The minimum direct gap of Mg2PBr (P3m1) depends on the biaxial strain in the (0001) plane. We look for the setting that gives 2.31 eV, within 0.02 eV. Each run uses HSE06@PBE in GPAW 26.7.0. All structures are first relaxed with PBE. Only then do we compute the values. Our data set gives results at -3.6, -2.4, -1.2 and 0 % only.

We begin with -1.2 %. This gives 2.54 eV. This is above the target. We do not yet know the direction, so a second run at -3.6 % follows. It yields 2.31 eV. This is close enough. We end the search here.